# Picking one of the crystals of space group I-4 by its band gap

The task is to find, among 9 crystals of space group I-4, a crystal with a band gap of 5.4 eV give or take 0.2 eV. We work through the candidates one by one, using GLLB-SC in GPAW 26.7.0. Before these calculations, all structures were relaxed with PBEsol. We already know the mean atomic mass of all candidates, as the following table shows.

```
candidate  mean atomic mass (u)
SiGe5N8                   35.95
Hf2SiGeO8                 48.81
ZrHfTi2O8                 41.12
ZnHgSnSe4                100.08
GeSnSe4                   84.54
Ag2HgI4                  131.99
ZrSi4C5                   26.36
ZrHfSi2O8                 37.82
MgCdGe2P4                 50.73
```

Earlier results show that, for crystals of space group I-4, the band gap is mostly smaller where the mean atomic mass is higher. This is the rule we use to pick candidates. The search opens with Ag2HgI4, whose calculated band gap is 2.2 eV. That is too low, so next we take a crystal with a lower mean atomic mass: ZnHgSnSe4, whose mean atomic mass is 100.08 u. It gives 1.5 eV. Here the rule of thumb did not hold, since ZnHgSnSe4 moved the result away from the target. The mean atomic mass is only part of the picture, and the search continues. We are too low, which points to a crystal with a lower mean atomic mass. With 41.12 u, ZrHfTi2O8 fits, and it gives 5.5 eV. This crystal matches the target of 5.4 eV, so the search ends after three runs.